We search 12 point defects in crystals that contain iron for one with a defect formation energy of 2.257 eV, within 0.090 eV. One candidate at a time is calculated with PBE in Quantum ESPRESSO 7.5.

Before choosing, we collect what is already known. Earlier calculations provide the maximum shift of a host atom for each candidate:

```
candidate  crystal structure                                                 defect  max. shift of a host atom (Å)
FeNiF4                  Cmmm                       H interstitial, cell of 25 atoms                          0.539
Mn2FeIr              Heusler                           Ir vacancy, cell of 31 atoms                          0.149
Fe6NiPt               P4/mmm  Fe vacancy (next to 10 Fe and 4 Pt), cell of 31 atoms                          0.050
BiFeO3                   R3c                    Bi-on-Fe antisite, cell of 30 atoms                          0.297
Fe7Co                  Im-3m                    Fe-on-Co antisite, cell of 32 atoms                          0.007
FeH4Cl2O2               C2/m                            H vacancy, cell of 35 atoms                          0.268
VFeCoSi                F-43m                     Co-on-V antisite, cell of 32 atoms                          0.020
FeCo               CsCl type                    Co-on-Fe antisite, cell of 32 atoms                          0.030
FeNi                    R-3m                    Fe-on-Ni antisite, cell of 32 atoms                          0.024
Fe2Co21B6              Fm-3m                       B interstitial, cell of 30 atoms                          0.044
Fe3Pd             Cu3Au type                       N interstitial, cell of 33 atoms                          0.086
FeS2                    Pnnm                           Fe vacancy, cell of 23 atoms                          0.086
```

The choice is guided by earlier results for point defects in crystals that contain iron. In these, the crystals with a larger maximum shift of a host atom mostly also have a higher defect formation energy.

Candidate 1 is the Fe-on-Ni antisite in FeNi, with a calculated defect formation energy of 0.169 eV. The result is below the target. The next choice is a crystal with a larger maximum shift of a host atom: the Bi-on-Fe antisite in BiFeO3, at 0.297 Å. It gives 2.179 eV. This matches the target of 2.257 eV within the tolerance, so this crystal is the one we are looking for.